## Finding the pressure that gives Ga2Tl2Se3S (P3m1) a chosen volume per atom

At which pressure does the volume per atom of Ga2Tl2Se3S (P3m1) come to 25.2 Å³, within 0.1 Å³? We determine this with LDA in CP2K. Calculations are possible at 0, 0.5, 1 and 1.5 GPa and at no intermediate or further settings.

The search begins at 0 GPa, where the result is 25.6 Å³.

So far the result is too high, and pressure lowers the volume per atom. The search therefore continues with 1 GPa and obtains 24.9 Å³.

From a linear estimate through the last two runs, the target lies at about 0.57 GPa. The closest setting we can use is 0.5 GPa, which gives 25.2 Å³.

The result meets the target within the tolerance, and the search stops after three runs.